# Finding a wanted elastic constant C13 among crystals that contain aluminium

Here we go through 13 crystals that contain aluminium, calculating the elastic constant C13 of one at a time with MACE-MPA-0+D3(BJ) in MACE, until one reaches 118.27 GPa within 3.00 GPa. The table below lists the mean nearest-neighbour distance of each candidate, taken from earlier calculations.

```
candidate   structure  mean nearest-neighbour distance (Å)
LaYAl2O6       P4/mmm                               2.0216
Y2AlIn2N5        R-3m                               2.2945
ScAl2GaO6          R3                               1.9017
AlInO3            R32                               1.9749
LaAl2BiO6       P-3m1                               1.9653
AlGaBi2O6         R-3                               2.0251
ScAl3O6           R-3                               1.8768
Al2Ga3As4P        R3m                               2.4266
ScAlBi2O6       P-6m2                               2.0474
AlAgSe2         I-42d                               2.4605
LaScAlBiO6         R3                               2.0358
AlIn2AsP2        P3m1                               2.4949
LuAl3O6            R3                               1.9012
```

In earlier results for crystals that contain aluminium, a larger mean nearest-neighbour distance usually came with a lower elastic constant C13. The search makes use of this. Our first choice is AlIn2AsP2, with a result of 44.00 GPa. We need a higher value, so we choose AlInO3 with its smaller mean nearest-neighbour distance of 1.9749 Å. It gives 116.59 GPa. This crystal meets the target of 118.27 GPa, so the search stops after two runs.